At which share of Mg replaced by Zn does the Debye temperature of MgO (rock salt) reach 548.63 K, within 20.00 K? We answer this with PBE calculations in VASP 6.6.1. We can run the calculations only at 0, 25, 50, 75 and 100 %.

The first run, at 50 %, gives 641.27 K.

Since the value is too high and one point gives no direction, we add a run at 100 %, which yields 469.59 K.

A straight line through the last two runs reaches the target at about 77 %. The nearest available setting is 75 %, which gives 548.16 K.

That is within the tolerance, so no further runs are needed.